## Locating a target linear thermal expansion coefficient at 300 K within a set of crystals of two elements

The aim was to identify, among 10 crystals of two elements, a crystal whose linear thermal expansion coefficient at 300 K is 14.8 ×10⁻⁶/K to within 0.6 ×10⁻⁶/K, with each candidate calculated in turn by PBEsol in VASP.

The following table collects the bulk moduli of the candidates, which are known from earlier calculations.

```
candidate    structure  bulk modulus (GPa)
BN         zinc blende               387.1
TiO2            P2_1/c               198.1
VSi2            I4/mmm               184.7
YIn          CsCl type                63.8
CdPt            P4/mmm               169.6
Ta3Nb            Fm-3m               202.9
Si7Sn              R3m                81.9
Mg3As2            C2/m                56.7
Al3In       Cu3Au type                65.3
Si7Sn             Amm2                83.2
```

Since earlier results for crystals of two elements show that a higher bulk modulus mostly goes with a smaller linear thermal expansion coefficient at 300 K, the candidates are chosen with this in mind. For the first candidate, Ta3Nb, the calculation gives 6.7 ×10⁻⁶/K. The value lies below the target, and the next candidate, Si7Sn (Amm2), has a lower bulk modulus of 83.2 GPa. It yields 2.7 ×10⁻⁶/K. For Si7Sn (Amm2), the result moved away from the target rather than toward it, indicating that more than the bulk modulus is at play. With the result below the target, we turned to YIn, whose bulk modulus of 63.8 GPa is lower, and found 15.0 ×10⁻⁶/K. As this value agrees with 14.8 ×10⁻⁶/K within the tolerance, this is the crystal sought, and the search ends here.